## Films that contain tellurium: finding a match for a target ionisation energy

Out of 12 films that contain tellurium, which one has an ionisation energy of 5.707 eV, within 0.050 eV? We calculate ionisation energy one candidate at a time with LDA in GPAW 26.7.0. The geometries come from an earlier relaxation with r2SCAN. Let's start from what we have: the band gap of every candidate, known from earlier calculations.

| candidate | crystal structure | film | band gap (eV) |
|---|---|---|---|
| Cd2TeSe(100) | P4/nmm | 8.3 Å | 0.9 |
| MgCd2Te2Se(11-20) | P3m1 | 8.9 Å | 1.6 |
| SrCaTe2(110) | P4/mmm | 12.9 Å | 1.7 |
| CdSiTeC(11-20) | R3m | 3.9 Å | 1.4 |
| CdPbTeS(11-20) | R3m | 8.4 Å | 1.1 |
| BaTeO3(001) | P2_1/m | 6.8 Å | 3.7 |
| SnPbTeS(100) | Pmmn | 8.7 Å | 0.5 |
| HgTe(110) | zinc blende | 9.2 Å | 0.7 |
| Ge2Sb2Te5(010) | Cm | 12.0 Å | 0.5 |
| SnPbTe2(110) | P4/mmm | 6.4 Å | 0.8 |
| MgZnTe2(11-20) | R3m | 8.8 Å | 2.0 |
| MgPbTeSe(11-20) | R3m | 8.5 Å | 1.5 |

So to pick the next candidate, we lean on what earlier results show for films that contain tellurium: those with a larger band gap mostly have a higher ionisation energy. Our first calculation is for Cd2TeSe(100), and it gives 5.038 eV. Too low. Next is MgZnTe2(11-20), whose band gap is larger at 2.0 eV, and it gives 5.724 eV. This crystal fits, and the search ends after two runs.